# Selecting from crystals of three elements for a required effective electron mass

The aim is to find which of 11 crystals of three elements has an effective electron mass of 0.13 mₑ to within 0.03 mₑ. Candidates are taken one at a time and calculated with TASK in GPAW 26.7.0. Before these calculations, the structures were relaxed with a different method, HSE06.

The candidates and their minimum direct gap, as known from earlier calculations, are these:

```
candidate  structure  minimum direct gap (eV)
NbTlO4          P2/c                    3.239
ScCuS2          R-3m                    2.455
GaInS2           R3m                    1.869
Sr3CaO4        Pm-3m                    4.953
YInS2            R3m                    2.899
NaAsSe2          R3m                    1.930
CdSiP2         I-42d                    2.112
LiAsSe2          R3m                    1.735
GaCuSe2        I-42d                    1.014
CuScO2          R-3m                    2.954
GaCuTe2        I-42d                    1.081
```

Earlier results suggest a useful rule for crystals of three elements: those with a larger minimum direct gap mostly have a larger effective electron mass. The search followed this rule.

1. First we calculate GaInS2 and obtain 0.33 mₑ.
2. Since the value is too high, the next choice is GaCuTe2, with a smaller minimum direct gap of 1.081 eV. Its result is 0.11 mₑ.

This crystal therefore meets the requirement, which completes the search after two runs.